Find the share of K replaced by Cs that brings the longitudinal speed of sound of KLaS2 (R-3m) to 4.3 km/s within 0.1 km/s. Calculations use PBEsol in VASP 6.6.1. Only 0, 33.3, 66.7 and 100 % may be used as settings for the runs.

At 100 % the result is 4.0 km/s. Since the first run was already at an end of the range and came out too low, all remaining settings lie on one side. 33.3 % is next and gives 4.3 km/s. This meets the target: at 33.3 % the value is 4.3 km/s, against 4.3 km/s, after two runs.